At what pressure does the density of KAgBr2 (P-3m1) come to 4.494 g/cm³ (within 0.020 g/cm³)? To find out, we ran r2SCAN calculations in VASP. Runs can only be done at the following settings: 0, 1, 2 and 3 GPa.

The first run, at 0 GPa, gives 4.342 g/cm³.

We know that pressure raises the density. With the current value too low, that points toward 1 GPa, which comes out at 4.490 g/cm³.

The target of 4.494 g/cm³ is met within the tolerance, and the search ends here.